Our task is to find the biaxial strain in the (110) plane at which LuRu3C (Pm-3m) has a mean nearest-neighbour distance of 2.1895 Å, within 0.0020 Å. We shall do this by running r2SCAN calculations in VASP. We are limited to a fixed set of settings here, namely -2.4, -1.2, 0, +1.2 and +2.4 %, so no other values can be chosen.

The first run, at +1.2 %, gives 2.2290 Å.

At the moment the value is too high. It helps to recall that stretching a crystal usually moves its atoms apart. Following this, we choose -1.2 %, and the result is 2.2081 Å.

A linear estimate from the last two runs points to about -3.3 %. The nearest setting we can use is -2.4 %, and it gives 2.1903 Å.

That falls within the tolerance, and the search is complete.